To find the strain along [110] under uniaxial stress at which MgAl2O4 (spinel) attains a volume per atom of 9.59 Å³, within 0.01 Å³, we performed a series of PBEsol calculations with the unnamed plane-wave code. Since runs are possible only at -1, 0, +1 and +2 %, the answer is restricted to these values.

The first calculation, at -1 %, gives 9.47 Å³. It is known that stretching a crystal usually gives it more volume. As the current result was too low, this pointed to 0 % as the next setting, and the run there gave 9.51 Å³.

The straight line defined by the last two results crosses the target at approximately +2.0 %, so the next run was made at +2 %, the nearest available setting. It yields 9.59 Å³. The result is thus within the tolerance, and the search concluded after three runs in total.